Finding a target electron affinity for GaAs (zinc blende) by varying the thickness of a film with (110) faces

Our question is simple to state: what thickness of a film with (110) faces brings the electron affinity of GaAs (zinc blende) to 4.01 eV, to within 0.03 eV? Calculations with HSE06@PBE in GPAW will tell us. The structures used here were relaxed beforehand with PBE, another method. Runs are available at 4.1, 10.2, 16.3 and 22.4 Å and at no other settings.

The first run, at 4.1 Å, gives 3.51 eV.

The value from the first run, made at the end of the range, is too low. The remaining settings all lie on one side, so 16.3 Å comes next. It yields 4.00 eV. That is within the tolerance, and no further runs are needed.